## Matching a target formation energy among crystals that contain chromium

The search covers 10 crystals that contain chromium. The goal is a formation energy of -1.03 eV/atom, within 0.08 eV/atom. Each candidate is calculated in turn with PW91 in SIESTA 5.4.2. For each candidate, the mean nearest-neighbour distance is already known from earlier calculations. The values follow.

```
candidate	mean nearest-neighbour distance (Å)
TaCrN2 (Imm2)	2.123
LiCr4BiO8 (I-4m2)	2.035
Cr2MoO9 (Cmmm)	1.819
LiCr4SbO8 (I-4m2)	2.024
TaCrN2 (P-6)	2.045
Cr7W (P2/m)	2.457
CrSi2 (P6_422)	2.479
Cr2TeSe (P-3m1)	2.777
LiCr4AsO8 (I-4m2)	2.002
CrSi2 (fluorite)	2.482
```

The candidates are crystals that contain chromium. In earlier results for such crystals, a larger mean nearest-neighbour distance mostly went with a higher formation energy. This rule guides the search.

LiCr4AsO8 goes first and gives -1.99 eV/atom.

Since this falls short of the target, the search moves to a larger mean nearest-neighbour distance. Cr7W has 2.457 Å and gives 0.11 eV/atom.

A straight line through the last two results puts the target at a mean nearest-neighbour distance of about 2.210 Å. Of the candidates left, TaCrN2 (Imm2) is closest, at 2.123 Å. It gives -1.03 eV/atom.

This crystal is the one sought. No further candidates need checking.